Among 11 crystals of space group P6_3mc, one is sought whose band gap equals 1.42 eV to within 0.10 eV. Candidates are calculated one by one with PBE in VASP.

The table gives the known mean atomic mass for every candidate.

```
candidate  mean atomic mass (u)
NbInC2                     57.9
ZrHfVRe3                  146.5
ScTaFe4                    74.9
CdHClO                     41.2
La4MgS6O                   65.7
AgSnN                      80.2
Be2HgS3                    52.5
TiGeC2                     36.1
BaIn2SbP                  103.9
Al3GaP4                    34.3
LaAuSn                    151.5
```

Previous results for crystals of space group P6_3mc relate the two properties. Those with a higher mean atomic mass mostly have a smaller band gap, and this directs the choice.

The search starts with ZrHfVRe3, which gives 0.00 eV.

Since the value is too low, the search moves to a lower mean atomic mass. AgSnN, with 80.2 u, gives 0.00 eV.

To raise the value, a candidate with a lower mean atomic mass is taken: Al3GaP4, at 34.3 u. The result is 1.49 eV.

This is the crystal sought. The search ends after three runs.